### Searching crystals of space group C2/m for a wanted minimum direct gap

We search 9 crystals of space group C2/m for one whose minimum direct gap equals 1.045 eV within 0.100 eV. Each candidate in turn gets a calculation with LDA in FLEUR MaX-R8.1. We use crystal structures that PBE relaxed beforehand.

The known mean atomic mass of all candidates appears in the following table.

| candidate | mean atomic mass (u) |
|---|---|
| TlBiSeS | 131.1 |
| TiSi3O8 | 21.7 |
| LaTaPb2O6 | 83.0 |
| InAu7O4 | 129.8 |
| ScInN2 | 46.9 |
| Mg5ZnO6 | 23.6 |
| Ga2O3 | 37.5 |
| TlBiTeSe | 155.0 |
| Ba2LaTaO6 | 69.1 |

Earlier results for crystals of space group C2/m guide the search. In these crystals, the minimum direct gap is mostly smaller when the mean atomic mass is higher.

For LaTaPb2O6, the first candidate, the calculated minimum direct gap is 1.928 eV. A higher mean atomic mass should bring the value down, so we try TlBiSeS (131.1 u) and find 0.308 eV. Too low, so we pick a crystal with a lower mean atomic mass, namely InAu7O4 at 129.8 u. It yields 0.519 eV. The search ends here without a match. The results so far, together with the rule that guides the search, place the wanted crystal at a mean atomic mass between 83.0 u and 129.8 u, but none of the untried candidates falls in that range. The closest result is that of InAu7O4, at 0.519 eV.